The question was at which share of Ge replaced by Sb the lattice parameter a of Si3Ge4C (Pm) would be 6.663 Å, with a tolerance of 0.010 Å. It was answered by runs with PBE in GPAW 26.7.0. The runs were restricted to the following settings: 0, 6.25, 12.5 and 25 %.

Starting at 0 %, the calculation returned 6.573 Å. At the outermost setting, the first run had returned a value below the target. The search continued on the one remaining side with 6.25 %, which gave 6.605 Å. The straight line through the two most recent results crossed the target near 17.6 %. At 12.5 %, the nearest available setting, the result was 6.664 Å. This met the tolerance, and the search stopped after three runs.

The runs were entered in the following table in the order in which they were performed.

| share replaced (%) | a (Å) |
|---|---|
| 0 | 6.573 |
| 6.25 | 6.605 |
| 12.5 | 6.664 |